YMgAuPb (F-43m): setting the mean nearest-neighbour distance by biaxial strain in the (001) plane

The question is which biaxial strain in the (001) plane brings the mean nearest-neighbour distance of YMgAuPb (F-43m) to 3.1338 Å, within 0.0010 Å. Calculations with PBE in GPAW answer it. The set of possible settings is limited to -1, 0, +1 and +2 %.

The first run, at 0 %, gives 3.1304 Å.

The value so far is too low. It is known that stretching a crystal usually moves its atoms apart. This points to +1 %. The run there gave 3.1366 Å.

The search ends without a match. The target of 3.1338 Å lies between the results for 0 % and +1 %. Both results fall outside the tolerance. +1 % comes closest, with 3.1366 Å. Linear interpolation puts the target at about +0.5 %.